Which pressure puts the change in volume per atom of Mo (bcc) at -2.7 %, within 0.2 %? Calculations with r2SCAN in GPAW 26.7.0 settle it. Runs are only available at 3, 6, 9 and 12 GPa.

The first run, at 3 GPa, gives -1.1 %.

The value from the first run, at the edge of the available settings, is too high. That leaves one direction only, and 6 GPa gives -2.1 %.

A straight line through the last two runs reaches the target at about 7.8 GPa. The nearest available setting is 9 GPa, which gives -3.1 %.

No setting reaches -2.7 % within the tolerance. 6 GPa and 9 GPa are neighbours and bracket it, but both miss. The closest is 9 GPa with -3.1 %, and a straight line between the two results crosses -2.7 % at about 7.8 GPa.